A band gap of 3.22 eV, within 0.02 eV, was sought for ZnGeO3 (R3c) by varying the biaxial strain in the (0001) plane. All runs were performed with HSE06@PBE in GPAW 26.7.0. The crystal structures had previously been relaxed with PBEsol. Results can be obtained at -2, -1, 0, +1 and +2 %, and at no other settings.

The calculation at 0 %, the first of the series, gave 3.49 eV.

As the value was too high and the direction of change was not yet known, a second run was made at +1 %. It gave 3.37 eV.

By a linear estimate, the target is reached at about +2.2 %. The run at the nearest setting, +2 %, yielded 3.21 eV.

This result is within the tolerance, so the search was concluded.